This search looks for the biaxial strain in the (100) plane at which the density of LaGaAs (I-4m2) comes to 6.98 g/cm³, within 0.01 g/cm³, using PBEsol in VASP. Only the settings -3, -2, -1 and 0 % are available for runs.

Starting at 0 %, the calculation gives 6.84 g/cm³.

Because stretching a crystal usually lowers its density, a result that is too low points to -2 % as the next setting. That run gives 6.93 g/cm³.

A straight line through the last two runs reaches the target at about -3.1 %. The nearest available setting is -3 %, which gives 6.98 g/cm³.

The result matches the target of 6.98 g/cm³ within the tolerance, and the search stops after three runs.